At which biaxial strain in its plane does the band gap of Sn2CO2 (single layer) reach 1.270 eV, within 0.010 eV? Calculations with r2SCAN in VASP 6.6.1 should answer this. The choice is limited to 0, +1.5, +3 and +6 %. Settings in between can't be run.

A first run at 0 % comes out at 1.367 eV. We started at the end of the range, and the result came out too high. That leaves settings on one side only. Next is +3 %, which gives 1.273 eV. This meets the target, and we stop.